This section finds the biaxial strain in the (001) plane at which MnFe2Ni3 (P4/mmm) has a density of 8.75 g/cm³, within 0.01 g/cm³. The runs use PBEsol in GPAW. The calculations cover only the settings -1, -0.5, 0, +0.5 and +1 %.

A first run is made at 0 %. The result is 8.84 g/cm³.

The next run uses +0.5 % and gives 8.79 g/cm³. This choice follows from the last result, which was too high, and from the fact that stretching a crystal usually lowers its density.

A straight line through the last two points crosses the target at about +0.90 %. The run at +1 %, the nearest setting, gives 8.75 g/cm³.

This meets the target of 8.75 g/cm³ within the tolerance. The search is complete.